At which biaxial strain in the (0001) plane does SiC (R3m) attain a strain normal to the plane of -0.32 % (tolerance 0.04 %)? This is addressed with Tersoff calculations performed in LAMMPS 22 Jul 2025. Calculations are available only at the following settings: -1.5, -0.75, +0.75 and +1.5 %.

Starting at +0.75 %, the calculation returns -0.17 %. It is known that a crystal that is stretched in a plane usually gets thinner across it. As the value so far is too high, the search moves to +1.5 %, which gives -0.33 %. With this result inside the tolerance, the search concludes after two runs.